## Searching crystals that contain carbon for a target shear modulus

Among 9 crystals that contain carbon, we want the one whose shear modulus lies within 5.00 GPa of 29.32 GPa. We calculate the shear modulus for one candidate at a time with PET-OMAD-S, using UPET.

For each candidate we already have the formation energy from previous calculations, as listed here:

```
candidate   structure  formation energy (eV/atom)
ZrHf3C4         Pm-3m                      −0.989
HfTi3CN          Amm2                      −1.074
Si4GeSnC6          Cm                       0.088
Si4GeSnC4          Cm                       0.162
Cd3Pb3B2C2      P-6m2                       1.190
Ti3Si5C8          P-4                      −0.084
Zr3Ti3C2N4       Pmm2                      −1.610
SiPb2C          P-4m2                       1.101
HfWCN            P3m1                      −0.733
```

We rely on a trend seen earlier for crystals that contain carbon: where the formation energy is higher, the shear modulus is mostly lower. This helps decide which candidate comes next.

First up is Cd3Pb3B2C2, with a calculated shear modulus of 23.33 GPa. Since the value is too low, the next choice is Si4GeSnC4, whose formation energy of 0.162 eV/atom is lower. It yields 107.91 GPa. A straight line through the last two results suggests a formation energy near 1.117 eV/atom. SiPb2C, at 1.101 eV/atom, is the nearest remaining candidate and yields 28.26 GPa. This crystal meets the target of 29.32 GPa within the tolerance, so it is the one we were looking for, found after three runs.